### Finding a target mean nearest-neighbour distance within crystals of two elements

Which of 11 crystals of two elements has a mean nearest-neighbour distance of 2.08 Å, within 0.03 Å? Candidates are calculated one by one with PET-OMat-S in UPET. The mean atomic mass is already known for every candidate:

```
candidate,mean atomic mass (u)
In2Se3 (Cc),93.31
Ni4N (Pm-3m),49.76
Si5C (C2/m),25.41
Al7Pb (P4/mmm),49.51
Al4Ni (C2/m),33.32
BaGe2 (I4_1/amd),94.20
Cu3Ge (P-6m2),65.82
MgTe (zinc blende),75.95
Ta5W3 (Cmm2),182.03
CsI (CsCl type),129.91
CoRh (P-3m1),80.92
```

Earlier results for crystals of two elements show that a higher mean atomic mass mostly goes with a larger mean nearest-neighbour distance. This guides the choice.

To begin, In2Se3 was calculated. It gives 2.60 Å.

To bring the value down, the next candidate has a lower mean atomic mass: Al7Pb (49.51 u). It returns 2.88 Å.

Against the tendency, Al7Pb landed further from the target. Clearly mean atomic mass alone does not decide. To bring the value down, the next candidate has a lower mean atomic mass: Si5C (25.41 u). It returns 2.09 Å.

That matches 2.08 Å within the tolerance, so this is the crystal.